The target is a Young's modulus of 85.13 GPa, within 10.00 GPa, among 12 crystals that contain germanium. Each candidate's Young's modulus is calculated in turn with LDA in VASP 6.6.1. Previous calculations provide the formation energy for all candidates, as follows:

```
candidate         structure  formation energy (eV/atom)
Si4GeSn5               Imm2                        0.11
Zn2SiGeP4               I-4                       -0.27
Co2NiGe2               P3m1                       -0.27
LaGe3            Cu3Au type                       -0.51
TiGeO3     cubic perovskite                       -2.36
MoSiGe                 I4mm                       -0.39
Mg2SiGeN4                Pc                       -1.21
SiGeSe2S2                C2                       -0.43
GeSn            zinc blende                        0.03
Cd2Ge          antifluorite                        0.11
Mg8Si3Ge              Pm-3m                       -0.21
ZrGeO4                 Cmmm                       -2.86
```

Among crystals that contain germanium, a higher formation energy has mostly gone with a lower Young's modulus in earlier results. That guided the choice here.

The search begins with Mg8Si3Ge, whose Young's modulus is 108.86 GPa.

The result is above the target, so I took GeSn, with a higher formation energy of 0.03 eV/atom. It gives 82.32 GPa.

That meets the target of 85.13 GPa, and the search stops after two runs.